The target is a minimum direct gap of 5.4 eV, with a tolerance of 0.2 eV. There are 12 crystals of space group Cc to choose from. We calculate them one at a time, with HSE06@PBE in GPAW. All structures had been relaxed in advance. That relaxation used PBEsol, a different method.

Before starting, look at the mean atomic mass. The table gives it for all candidates.

| candidate | mean atomic mass (u) |
|---|---|
| BaPCl | 68 |
| Zn4SiS6 | 44 |
| Mg2SiGeO6 | 25 |
| GaAgTeSe | 96 |
| Zn4GeS6 | 48 |
| Si3Ge3N8 | 30 |
| BiSbSe3 | 114 |
| GaAgSeS | 72 |
| BaSeO | 77 |
| Ga3SbAs2 | 80 |
| AlIn2As3 | 80 |
| Al3As2P | 44 |

The mean atomic mass is a good guide here. For crystals of space group Cc, earlier results show that a higher mean atomic mass mostly means a smaller minimum direct gap. We choose candidates with this in mind.

First we calculate Zn4SiS6. The result is 2.7 eV. The value lies below the target. The next candidate should have a lower mean atomic mass. Mg2SiGeO6 has 25 u, and it gives 5.4 eV. This is the crystal we were looking for. The search stops here.